Finding a crystal with a target effective electron mass among crystals that contain gallium

This section describes a search among 12 crystals that contain gallium for an effective electron mass of 0.242 mₑ, within a tolerance of 0.010 mₑ. Each candidate was calculated in turn with LDA as implemented in SIESTA. Before these calculations, the structures were relaxed with a different method, r2SCAN. For each candidate, the minimum direct gap is already known from earlier calculations, as listed below.

| candidate | minimum direct gap (eV) |
|---|---|
| Ga5InN6 (P3m1) | 0.80 |
| Al3GaInP5 (R3m) | 1.27 |
| Al3Ga2As5 (R3m) | 0.96 |
| NaGaHg2Se3S (Cm) | 0.41 |
| AlGa3O6 (R3) | 3.48 |
| Ga5As4P (R3m) | 0.50 |
| SrGa2Se4 (Cccm) | 1.95 |
| Ga4Cl7 (R-3m) | 2.99 |
| ZnGa4CdO8 (F-43m) | 2.08 |
| GaIn4P5 (Imm2) | 0.63 |
| AlGa6As5P2 (R3m) | 0.75 |
| GaHO2 (Pmn2_1) | 3.28 |

Among crystals that contain gallium, a larger minimum direct gap mostly goes with a larger effective electron mass, according to earlier results. This guides which candidate to try next.

The first candidate is NaGaHg2Se3S, whose effective electron mass comes out as 0.069 mₑ. The value lies below the target. A crystal with a larger minimum direct gap is therefore next: Al3GaInP5, whose minimum direct gap is 1.27 eV. It gives 0.351 mₑ. A straight line through the last two results puts the target at a minimum direct gap of about 0.94 eV. Of the candidates left, Al3Ga2As5 comes nearest (0.96 eV), and it gives 0.069 mₑ. We ended the search at this point. Both the values obtained so far and the rule used to pick candidates indicate that the wanted crystal should have a minimum direct gap between 0.96 eV and 1.27 eV. No candidate left untried lies in this window. The nearest value came from Al3GaInP5 (0.351 mₑ).